**Search among aluminium-doped crystals that contain carbon for a given maximum gap near the Fermi level**

We seek, among 11 aluminium-doped crystals that contain carbon, one whose maximum gap near the Fermi level is 1.633 eV within 0.100 eV, calculating the maximum gap near the Fermi level of one candidate at a time with r2SCAN in VASP.

The table lists the change in volume per atom of each candidate as obtained in earlier calculations.

```
candidate  crystal structure                      defect  change in volume (%)
Si4SnC5                   Cm  Al-doped, cell of 30 atoms                 1.004
Si5SnC6                 P31m  Al-doped, cell of 36 atoms                 0.874
SiPbC2                  P3m1  Al-doped, cell of 36 atoms                 0.618
SiCO4                   P2_1  Al-doped, cell of 24 atoms                14.663
Si7Ge6C                   R3  Al-doped, cell of 28 atoms                 0.670
TiSiC2                  P3m1  Al-doped, cell of 36 atoms                 0.669
ZrC                   P6_3mc  Al-doped, cell of 36 atoms                -1.376
Si7SnC8                F-43m  Al-doped, cell of 32 atoms                 0.861
HfSiC2                   R3m  Al-doped, cell of 28 atoms                 0.987
SnC7                   P-43m  Al-doped, cell of 32 atoms                -3.308
C                    diamond  Al-doped, cell of 54 atoms                 3.411
```

The choice is guided by earlier results for aluminium-doped crystals that contain carbon, in which those with a larger change in volume per atom mostly also have a larger maximum gap near the Fermi level. The first candidate is Al-doped SiCO4. Its maximum gap near the Fermi level: 6.603 eV. Too high, so a crystal with a smaller change in volume per atom is next: Al-doped HfSiC2, with change in volume per atom 0.987 %. It gives 1.614 eV. The result matches the target 1.633 eV, so this is the crystal looked for. The search stops after two runs.